Target: a mean nearest-neighbour distance of 2.1399 Å for Ba2ZrTiO6 (Pmm2), within 0.0010 Å. The setting to vary is the biaxial strain in the (001) plane. All runs use LDA in VASP 6.6.1. The search is limited to 0, +1, +2 and +3 %. Runs cannot be made at any other setting.

First run: at 0 %, the value is 2.1260 Å.

So far the result is too low. Since stretching a crystal usually moves its atoms apart, the search moves to +1 %. That run gives 2.1335 Å.

A straight line through the last two runs reaches the target at about +1.9 %. The nearest available setting is +2 %. It gives 2.1397 Å.

The target is met. The search ends here, after three runs.